The search looks among 16 films that contain indium for one with a work function of 3.834 eV, within 0.060 eV. Candidates are calculated one by one with PBE in VASP 6.6.1. The following values of mean nearest-neighbour distance come from earlier calculations on the candidates.

```
candidate          crystal structure                     film  mean nearest-neighbour distance (Å)
Al3In2(111)                        –  12 Å, In at the surface                               2.8582
InAuSn(11-20)                   P3m1                    7.5 Å                               2.7843
InCuO2(10-10)                   R-3m                    3.9 Å                               1.8721
Mg2Al3In(11-20)                    –   9 Å, In at the surface                               2.8732
InAuPdPt(110)                   Pmm2                    9.5 Å                               2.7964
In2AuSn2(001)                   C2/m                    6.4 Å                               2.9638
NaYInAg(110)                       –   8 Å, In at the surface                               3.1151
InS(010)                        Pnnm                    5.3 Å                               2.6566
ScGaInN3(100)                 P2_1/m                   11.1 Å                               2.1075
InAg3Sn2(100)                      –   7 Å, Sn at the surface                               2.9443
YIn3(111)                 Cu3Au type                    8.1 Å                               3.2172
AlInAu2Sn2(110)                    –   9 Å, Al at the surface                               2.7703
InAgSn(11-20)                   P3m1                    8.5 Å                               2.9197
InSe(010)                       Pnnm                    5.6 Å                               2.7997
Al3In2Co5Cu5(100)                  –   7 Å, In at the surface                               2.4966
ZrInCN(110)                   P4/mmm                    7.0 Å                               2.2459
```

The choice among films that contain indium is guided by earlier results. Within films that contain indium, a larger mean nearest-neighbour distance mostly comes with a smaller work function.

1. First, InAg3Sn2(100) is calculated: 4.189 eV.
2. The target lies below this value, so YIn3(111), at a larger mean nearest-neighbour distance of 3.2172 Å, is calculated next: 3.876 eV.

This is the crystal that was looked for, and the search ends.